### Picking a crystal by effective hole mass from among crystals that contain silicon

Let's find a crystal among 11 crystals that contain silicon whose effective hole mass is 2.36 mₑ, within 0.08 mₑ. We run VASP with PBEsol on one candidate at a time.

From earlier calculations, we already know the band gap of each candidate:

| candidate | band gap (eV) |
|---|---|
| TiZn2SiO6 (R3) | 2.627 |
| ZnBeSi2As4 (I-42m) | 0.411 |
| CdAg2SiS4 (I-42m) | 0.947 |
| Ti2SiSnO8 (I-4m2) | 2.342 |
| YScSi2O7 (C2) | 4.720 |
| BeAl2SiAs4 (I-42m) | 1.046 |
| ZnSiH2O4 (Pm) | 3.265 |
| CdCu2SiSe4 (I-42m) | 0.347 |
| Mg4SiGe3N8 (P1) | 3.122 |
| TiSi3C4 (R3m) | 1.139 |
| Y2Ni2SiTe (R3m) | 0.343 |

To choose the next candidate, we lean on earlier results for crystals that contain silicon, which show that those with a larger band gap mostly have a larger effective hole mass.

The first candidate is ZnSiH2O4, which gives 1.31 mₑ. With the value below the target, YScSi2O7 is tried next for its larger band gap of 4.720 eV. The result is 2.35 mₑ. So this crystal is the one we wanted, and we are done.